Among 14 crystals of space group R3m, a crystal with a band gap of 3.25 eV, within 0.10 eV, was sought. Candidates were calculated one after another with PBE in SIESTA. Prior to these calculations, PBEsol had been used to relax the crystal structures.

The mean atomic mass of each candidate was already known and is listed in the following table.

```
candidate,mean atomic mass (u)
Zn2Ga2CdO6,43.5
YAl2InN4,39.2
Ca3AsPO8,27.2
Zn2Cd5Se6S,85.6
GaInAs2,83.6
TiSi6C7,21.5
Ca2ZrSnO6,38.6
Si5Ge2Sn3,64.2
MgAl3GaCdO8,29.7
Cs2CdPbBr3Cl3,93.1
CdHgSeS,106.0
CrCdTeSe,92.7
Zn2Al2CdO6,35.7
Zn2In2CdO6,51.7
```

For crystals of space group R3m, a higher mean atomic mass had mostly coincided with a smaller band gap in earlier results, so candidates were selected with this in mind. For the first candidate, GaInAs2, the calculation gave a band gap of 0.00 eV. To bring the value up, the search moved to a lower mean atomic mass: Ca3AsPO8, with 27.2 u, gave 4.35 eV. A straight line through the last two results gave about 41.5 u for the mean atomic mass at the target. The candidate left closest to this was Zn2Ga2CdO6, at 43.5 u, and it gave 0.32 eV. A linear estimate from the last two results put the target near a mean atomic mass of 31.6 u. The closest remaining candidate was MgAl3GaCdO8 (29.7 u), which gave 3.20 eV. This crystal met the target within the tolerance, which concluded the search after four runs.